## Finding a target band gap among crystals of space group R-3

Among 10 crystals of space group R-3, one with a band gap of 2.3 eV, within 0.1 eV, was sought. Each candidate was calculated in turn with WC in Quantum ESPRESSO. Relaxed structures were taken from prior PBE calculations. The mean atomic mass of every candidate was already known and is listed below.

```
candidate,mean atomic mass (u)
Li8PbO6,24
ScNbSe3,75
MnCoO3,32
La2CrFeO6,48
TiGeO3,34
MgTiO3,24
ScNbTe3,104
MnNiO3,32
RbAsF6,34
ScNbS3,47
```

Candidates were chosen using a trend seen in earlier results for crystals of space group R-3, where a higher mean atomic mass mostly came with a smaller band gap. The search started from MnCoO3, which gave 0.0 eV. The result was below the target, and the next candidate was chosen with a lower mean atomic mass. This was Li8PbO6 (24 u), which gave 2.3 eV. The target of 2.3 eV was met by Li8PbO6, at 2.3 eV, after two runs.